## Selection of crystals of space group P3m1 that contain selenium by density

The target is a density of 9.3 g/cm³, with a tolerance of 0.2 g/cm³. The candidates are 11 crystals of space group P3m1 that contain selenium. The density comes from PBE+D3(BJ) calculations in VASP, one crystal at a time.

The mean atomic mass of each candidate is already known and listed below.

```
candidate   mean atomic mass (u)
Zr5SeS9                     54.9
ZrWTeSe3                   106.6
SiSeS                       46.4
Hf4SeS7                     84.8
TaReTeSe3                  121.9
WMoTeSeS2                   91.7
TaMoTe2Se2                 115.0
ReMoSe3S                    91.9
TaSnSe2S2                   87.0
BiSb5Se6                   107.6
Zr3TiSe4S4                  63.8
```

Earlier data on crystals of space group P3m1 that contain selenium link the mean atomic mass to the density. A higher mean atomic mass there mostly means a higher density. This directs the search.

The first run is for ReMoSe3S. Its density is 8.1 g/cm³.

The result is below the target. The next candidate should have a higher mean atomic mass. BiSb5Se6, at 107.6 u, gives 6.6 g/cm³.

BiSb5Se6 did not behave as the rule of thumb expects. Its result went further from the target. So the mean atomic mass alone does not decide. Since the result is below the target, we turn to a crystal with a higher mean atomic mass, namely TaReTeSe3 (121.9 u). It gives 9.4 g/cm³.

That is close enough to 9.3 g/cm³. This crystal is the one looked for.